Which thickness of a film with (10-10) faces gives MoC (NiAs type) a surface energy of 2.148 J/m², within 0.007 J/m²? We find out by calculation with PBE in VASP. Only the settings 5, 7.6, 10.1 and 12.6 Å are open to us.

The search starts at 5 Å, which gives 2.272 J/m².

The first run used an extreme setting. Its value is too high. Only settings on one side remain. The next run uses 10.1 Å. It gives 2.127 J/m².

The target lies between the results at 5 Å and 10.1 Å. So the next run is at 7.6 Å, between the two. It gives 2.145 J/m².

The target is reached at 7.6 Å, with 2.145 J/m². This took three runs.